# Screening antimony-doped crystals for a target substitution energy

This search aimed to find, among 15 antimony-doped crystals, one whose substitution energy came within 0.100 eV of 1.405 eV. Each candidate was calculated in turn with PBEsol using VASP 6.6.1.

Earlier calculations had provided the change in volume per atom for every candidate. These values are given in the following table.

```
candidate  crystal structure                                                               defect  change in volume (%)
AlMoGe                P3_212                                           Sb-doped, cell of 27 atoms                 1.650
Zn6TeSeS4               P3m1                                           Sb-doped, cell of 48 atoms                −0.495
CsAuTe                  Pmma  Sb-doped, −2.4% biaxial strain in the (001) plane, cell of 24 atoms                 0.381
Si3Sn                    R3m                                           Sb-doped, cell of 28 atoms                 1.943
V3Si                   Pm-3n                                           Sb-doped, cell of 32 atoms                 1.984
Sn                  P6_3/mmc                                           Sb-doped, cell of 36 atoms                 0.421
Mg2ZnCdS4                R3m                                           Sb-doped, cell of 32 atoms                 2.503
MgZnO2                    Pm                                           Sb-doped, cell of 24 atoms                 4.007
Al4As3P                 Amm2                                           Sb-doped, cell of 32 atoms                 1.596
MgSe               rock salt                                           Sb-doped, cell of 32 atoms                 1.873
SiGe2SnO8               Imm2                                           Sb-doped, cell of 36 atoms                 3.594
TaAs                  I4_1md                                           Sb-doped, cell of 36 atoms                 1.108
MgZnSe2                I-42d                                           Sb-doped, cell of 32 atoms                 2.285
ZnGa2S4                  I-4                                           Sb-doped, cell of 35 atoms                 4.420
MgCdSeS                 Pmm2                                           Sb-doped, cell of 24 atoms                 2.368
```

Previous results for antimony-doped crystals indicated that the change in volume per atom and the substitution energy mostly rose together, with a larger change in volume per atom usually meaning a higher substitution energy. This informed the selection.

First, Sb-doped Zn6TeSeS4 was calculated, with a result of 0.958 eV. To bring the value up, the search moved to a larger change in volume per atom: Sb-doped CsAuTe, with 0.381 %, gave 1.450 eV. The search was complete when Sb-doped CsAuTe gave 1.450 eV, meeting the target of 1.405 eV after two runs.